Targeting a prescribed minimum direct gap of B6PN5 (R3) via the biaxial strain in the (0001) plane

Objective: the biaxial strain in the (0001) plane at which B6PN5 (R3) has a minimum direct gap of 5.1 eV, to within 0.1 eV. Method: GLLB-SC as implemented in GPAW. Structural relaxation was performed with PBEsol before the property calculations. Calculations are available only at the following settings: -3.6, -2.4, -1.2 and 0 %.

Starting at -1.2 %, the calculation returns 5.6 eV.

The result is above the target. A single run does not indicate the direction, so 0 % is tested next, giving 5.8 eV.

From a straight line through the last two runs, the target lies at about -4.2 %. The run at -3.6 %, the closest available setting, gives 5.1 eV.

This agrees with the target within the tolerance. The search ends after three runs.